# Selecting crystals that contain manganese by their Fermi velocity: a worked example

Goal: among 12 crystals that contain manganese, find one whose Fermi velocity is 4.0 ×10⁵ m/s within 0.1 ×10⁵ m/s. Method: LDA (VWN) calculations in FLEUR MaX-R8.1, one candidate after another. The crystal structures were relaxed beforehand with a different method, PBEsol. The following table shows each candidate with its known mean atomic mass.

| candidate | mean atomic mass (u) |
|---|---|
| MnCo (P4/mmm) | 56.94 |
| MnFe3 (P4/mmm) | 55.62 |
| MnFe3 (P2/m) | 55.62 |
| MnS (NiAs type) | 43.50 |
| MnInPd2 (Heusler) | 95.65 |
| LaMnCu2 (P4/mmm) | 80.23 |
| Mn3Si (Fm-3m) | 48.22 |
| MnCoRuSi (F-43m) | 60.76 |
| MnCoIrSi (F-43m) | 83.54 |
| MnFe2Co (P3m1) | 56.39 |
| LaMnZn2 (P4/mmm) | 81.15 |
| MnAl3 (Cu3Au type) | 33.97 |

Earlier results for crystals that contain manganese show that those with a higher mean atomic mass mostly have a higher Fermi velocity. This rule guides the choice of the next candidate.

First, MnS is calculated. The result is a Fermi velocity of 2.5 ×10⁵ m/s. Too low. Following the rule of thumb, we pick MnCoRuSi, with a higher mean atomic mass of 60.76 u. The result is 1.8 ×10⁵ m/s. MnCoRuSi gives a result further from the target, although the rule of thumb suggested otherwise. Other factors besides the mean atomic mass play a role. The search continues. To raise the result, we choose a higher mean atomic mass. The candidate MnInPd2 (95.65 u) gives 6.7 ×10⁵ m/s. From the last two results, a straight line points to a mean atomic mass near 76.42 u. LaMnCu2 is nearest among those left, with 80.23 u, and gives 4.0 ×10⁵ m/s. No further crystals need to be checked, because this result is within the tolerance. This crystal is the one that was looked for.